# Matching a set maximum zone-centre phonon frequency without LO shift within a group of crystals of two elements

A maximum zone-centre phonon frequency without LO shift of 61.27 cm⁻¹, within 10.00 cm⁻¹, is sought among 10 crystals of two elements. Candidates are calculated one after another with MACE-MPA-0 in MACE 0.3.16. For each candidate, the volume per atom was calculated earlier. These values appear below.

| candidate | volume per atom (Å³) |
|---|---|
| TiMo (CsCl type) | 15.9 |
| GaPb2 (I4/mmm) | 27.6 |
| Ag3Ru (Cu3Au type) | 17.1 |
| YZr3 (Cu3Au type) | 25.1 |
| Co5Pd3 (P-6m2) | 12.8 |
| Si2Sn (I-4m2) | 25.0 |
| Cu5Sn (R32) | 13.6 |
| Ti2Ta (Cmcm) | 17.5 |
| Al2Mo (P6/mmm) | 15.0 |
| SnBi5 (P-62m) | 31.2 |

Earlier results for crystals of two elements show that those with a larger volume per atom mostly have a lower maximum zone-centre phonon frequency without LO shift. This trend guided the choice of candidates. The search begins with Ag3Ru, which gives 163.31 cm⁻¹. The result is too high. The next crystal, Si2Sn, has a larger volume per atom of 25.0 Å³. It yields 370.84 cm⁻¹. For Si2Sn, the value went the wrong way. So the volume per atom alone does not decide the result. The search goes on. With the result too high, a candidate with a larger volume per atom is selected, namely SnBi5 at 31.2 Å³. It yields 61.58 cm⁻¹. This crystal is the one sought. The search needed three runs in total.